Calculations with SevenNet at the SevenNet-0 level were used to find the share of O replaced by S for which the bulk modulus of LiAgO (I4/mmm) lies within 0.90 GPa of 35.97 GPa. Only a fixed set of settings could be run, namely 0, 25, 50, 75 and 100 %.

My first calculation was made at 100 % and gave 30.90 GPa. At the extreme setting used first, the result came out too low. This left settings on one side only, and the following run, at 75 %, gave 35.74 GPa. This is within the tolerance, so the search ended there after two runs.